The mean nearest-neighbour distance of CdS (P3m1) depends on the biaxial strain in the (0001) plane. Runs with r2SCAN in VASP 6.6.1 are used to find where it comes to 2.534 Å, within 0.002 Å. Runs can only be done at -3, -1.5, 0, +1.5 and +3 %. Nothing in between is available.

The first run, at 0 %, gives 2.547 Å.

The value so far is too high. Since stretching a crystal usually moves its atoms apart, the next run moves to −1.5 %, which gives 2.533 Å. That is close enough to the target of 2.534 Å, so the search stops here after two runs.